Which of 8 rhenium-doped crystals has a change in volume per atom of −0.739 %, within 0.050 %? The change in volume per atom is calculated with PBE in VASP for one candidate at a time. The distance to the site's neighbours of each candidate is known from earlier calculations and is listed below.

\begin{tabular}{lrrr}
\hline
candidate & crystal structure & defect & mean distance to neighbours (Å) \\
\hline
Ta3NbO10 & Pmm2 & Re-doped, cell of 28 atoms & 2.118 \\
MoGe2 & I4/mmm & Re-doped, cell of 27 atoms & 2.734 \\
TaW2 & P-3m1 & Re-doped, cell of 27 atoms & 2.764 \\
Mo & bcc & Re-doped, cell of 32 atoms & 2.736 \\
LiOsO3 & R-3c & Re-doped, cell of 40 atoms & 1.925 \\
TaCo6Mo & P4/mmm & Re-doped, cell of 32 atoms & 2.513 \\
NbWSi4 & C2/m & Re-doped, cell of 36 atoms & 2.653 \\
RuAsP & Pmn2\_1 & Re-doped, cell of 24 atoms & 2.449 \\
\hline
\end{tabular}

The choice is guided by earlier results for rhenium-doped crystals: in these, a larger distance to the site's neighbours mostly comes with a smaller change in volume per atom.

The search starts with Re-doped Ta3NbO10, which gives 0.510 %.

With the result above the target, Re-doped TaW2 is chosen for its larger distance to the site's neighbours of 2.764 Å. It gives −0.746 %.

Since this is within the tolerance of the target value, this crystal is the one that was looked for, found after two runs.